### Finding the biaxial strain in the (11-20) plane that gives NbMoN2 (P-3m1) a chosen density

Here the task is to find the biaxial strain in the (11-20) plane that brings the density of NbMoN2 (P-3m1) to 8.394 g/cm³, with a tolerance of 0.020 g/cm³. The runs are done with PBE in CP2K. I can only run the calculation at 0, +1, +2 and +3 %, so I will restrict the search to these settings.

At +3 % I obtain 8.193 g/cm³. The current result is too low. I use the fact that stretching a crystal usually lowers its density, so +2 % is the natural next step. It gives 8.297 g/cm³. A linear estimate based on the last two runs points to about +1.1 %. At +1 %, the nearest available setting, the result is 8.397 g/cm³. That meets the target 8.394 g/cm³ within the tolerance, and I stop.